### Adjustment of strain along [1-100] under uniaxial stress to reach a specified mean nearest-neighbour distance for SiC (P3m1)

For SiC (P3m1), the strain along [1-100] under uniaxial stress yielding a mean nearest-neighbour distance of 1.7921 Å to within 0.0008 Å is sought. PBEsol calculations with GPAW are used for this purpose. The search was confined to the discrete settings -2, -1, 0, +1 and +2 %.

The search is started at 0 %, where 1.7975 Å is obtained.

The value obtained so far was too high. Since stretching a crystal usually moves its atoms apart, the search was moved to -1 %, where 1.7926 Å was obtained.

The target of 1.7921 Å is thus met within the tolerance, and no further runs were required.